Which of 14 crystals that contain potassium has a band gap of 1.6 eV, within 0.3 eV? The band gap is calculated with PBE0@PBE in GPAW, one candidate at a time. The structures used here had been relaxed beforehand with a different method, r2SCAN.

Each candidate's mean atomic mass is already available. Here they are.

```json
[
  {"candidate": "K2S", "structure": "antifluorite", "mean atomic mass (u)": 37},
  {"candidate": "K2NaSb", "structure": "P6_3mc", "mean atomic mass (u)": 56},
  {"candidate": "KCl", "structure": "rock salt", "mean atomic mass (u)": 37},
  {"candidate": "K4CdP2", "structure": "R-3m", "mean atomic mass (u)": 47},
  {"candidate": "K4ZnAs2", "structure": "R-3m", "mean atomic mass (u)": 53},
  {"candidate": "K2WO4", "structure": "C2/m", "mean atomic mass (u)": 47},
  {"candidate": "K2SiF6", "structure": "Fm-3m", "mean atomic mass (u)": 24},
  {"candidate": "CsK2P", "structure": "Heusler", "mean atomic mass (u)": 61},
  {"candidate": "KMgBi", "structure": "P4/nmm", "mean atomic mass (u)": 91},
  {"candidate": "Cs2KInI6", "structure": "Fm-3m", "mean atomic mass (u)": 118},
  {"candidate": "Rb2KInF6", "structure": "Fm-3m", "mean atomic mass (u)": 44},
  {"candidate": "K2GeSnCl6", "structure": "Pm", "mean atomic mass (u)": 48},
  {"candidate": "KInS2", "structure": "R-3m", "mean atomic mass (u)": 55},
  {"candidate": "KNa2InF6", "structure": "Fm-3m", "mean atomic mass (u)": 31}
]
```

Among crystals that contain potassium, a higher mean atomic mass has mostly gone with a smaller band gap in earlier results. That is used here to pick candidates. First up is K2GeSnCl6, which gives 4.7 eV. Too high, so the next pick has a higher mean atomic mass. That is CsK2P, at 61 u, and it comes out at 2.5 eV. The result is above the target. Moving to a higher mean atomic mass, we try KMgBi (91 u), which gives 1.6 eV. That is a match, which ends the search after three runs.